We ask at which share of Se replaced by Te the maximum zone-centre vibration frequency of CdSe (zinc blende) reaches 151 cm⁻¹ within 2 cm⁻¹, and answer this with PBE calculations in Quantum ESPRESSO. We compute this quantity only at 0, 25, 50, 75 and 100 %.

At 50 %, the calculation yields 159 cm⁻¹. Being too high, this result needs a second run to indicate the direction. At 0 %, we obtain 170 cm⁻¹.

A straight line through the last two runs reaches the target at about 86 %. The nearest available setting, 75 %, gives 152 cm⁻¹. This result lies within the tolerance, and the search ends.